Finding the share of Ge replaced by Al that gives Ge3Sn (P-4m2) its target lattice parameter c

We want the share of Ge replaced by Al at which the lattice parameter c of Ge3Sn (P-4m2) comes to 5.9039 Å, give or take 0.0008 Å. Calculations with PBEsol in GPAW 26.7.0 should tell us. The settings available for runs are 0, 4.17, 8.33 and 16.67 %, and only those.

At 0 %, the first result is 5.9194 Å.

Too high at the very first setting, which was already at the edge of the range. So the search can only continue on one side, and 8.33 % is the next stop. It returns 5.9144 Å.

Right direction, not enough distance. The next run is further on, at 16.67 %, and gives 5.9041 Å.

Close enough to the target of 5.9039 Å, so we are done after three runs.